At which biaxial strain in the (001) plane does the volume per atom of Ni2SiGe (Pmc2_1) come to 12.671 Å³, within 0.020 Å³? We answer this with PBEsol calculations in GPAW 26.7.0. Only the following settings can be computed: -1.2, 0, +1.2 and +2.4 %.

A run at 0 % comes first. It returns 12.498 Å³. The value so far is too low. We know that stretching a crystal usually gives it more volume. The next setting is therefore +2.4 %. It gives 12.840 Å³. A straight line through the last two runs reaches the target at about +1.2 %. The nearest available setting is +1.2 %. It gives 12.667 Å³. The run at +1.2 % gives 12.667 Å³, which meets the target. In total, three runs were made.